The aim is to find the strain along [1-100] under uniaxial stress at which the band gap of Ba3Nb2O8 (R-3m) reaches 4.625 eV, within 0.005 eV. Calculations with PW91 in SIESTA 5.4.2 answer this. The crystal structures had been relaxed with r2SCAN before these calculations. The calculations are available only at the following settings: 0, +1.5, +3 and +4.5 %.

At +1.5 %, the result is 4.654 eV. The value exceeds the target. A second setting, +3 %, is tried to see how the result responds. It gives 4.624 eV. With this result, the target of 4.625 eV is met within the tolerance. The search is complete. Interpolation between the calculated points gives about +2.95 % for exactly 4.625 eV.